The question was which of these 10 crystals of space group R3m has an effective hole mass of 0.24 mₑ, give or take 0.03 mₑ. I ran the candidates one by one with PBE in Quantum ESPRESSO. Here is the band gap of each candidate from earlier calculations.

| candidate | band gap (eV) |
|---|---|
| Zn2Cd2Te3Se | 0.4 |
| Zr3Ti2Pb5O15 | 2.7 |
| Cs2PtI3Cl3 | 1.2 |
| Tl3AsSe3 | 0.8 |
| Al3InP4 | 1.2 |
| TiSnPb2O6 | 2.6 |
| Ti2Si3C5 | 1.0 |
| Al4SbAs2P | 0.6 |
| Ga4As3P | 0.4 |
| ScInN2 | 1.2 |

Among crystals of space group R3m, a larger band gap mostly goes with a larger effective hole mass. That guides the choice here. The first run was for TiSnPb2O6. It gave an effective hole mass of 0.86 mₑ. Too high. Next was Cs2PtI3Cl3, with a smaller band gap of 1.2 eV. The result was 1.27 mₑ. That didn't follow the rule. The result for Cs2PtI3Cl3 moved away from the target, so more than band gap matters here. I kept going. With the value too high, a smaller band gap is sought, and Zn2Cd2Te3Se (0.4 eV) is selected. It returns 0.17 mₑ. That falls short. A crystal with a larger band gap should help, so I ran Tl3AsSe3, whose band gap is 0.8 eV. It gave 0.47 mₑ. The value was too high, so the next candidate needed a smaller band gap. Al4SbAs2P has 0.6 eV. Its result was 0.26 mₑ. This one fits, so I stopped here.